Search over pressure for a target lattice parameter a in HfSiC2 (P3m1)

For HfSiC2 (P3m1), the goal is a lattice parameter a of 3.330 Å within 0.002 Å, and the pressure that gives it is sought through PBEsol calculations in SIESTA 5.4.2. Runs are possible at 0, 2, 4 and 6 GPa only, so the answer has to be one of these settings.

With the setting at 0 GPa, the first result is 3.365 Å. It is known that pressure usually shortens the lattice parameters. With the current value too high, this points to 4 GPa, and the result there is 3.341 Å. Drawing a straight line through the last two results puts the target at about 5.8 GPa. Of the available settings, 6 GPa is nearest, and it gives 3.331 Å. That result lies close enough to 3.330 Å, so no further run is needed.

Below, the runs are collected in the order in which they were performed.

```
pressure (GPa)  a (Å)
0               3.365
4               3.341
6               3.331
```